Using r2SCAN-L in VASP, I vary the pressure until the density of Ba2TiTaO6 (Fm-3m) is 7.64 g/cm³ to within 0.01 g/cm³. The settings open to me are 0, 1.5, 3 and 4.5 GPa, and nothing else.

First setting tried: 0 GPa. Result: 7.46 g/cm³. The current value is too low, and pressure raises the density. That points me to 3 GPa, which came out at 7.58 g/cm³. Drawing a straight line through the last two points puts the target near 4.5 GPa. At 4.5 GPa, the nearest available, the result is 7.64 g/cm³. Good enough: the result is within tolerance, and I made three runs in total.

Below is each run I described above, listed in the order of running.

\begin{tabular}{lr}
\hline
pressure (GPa) & density (g/cm³) \\
\hline
0 & 7.46 \\
3 & 7.58 \\
4.5 & 7.64 \\
\hline
\end{tabular}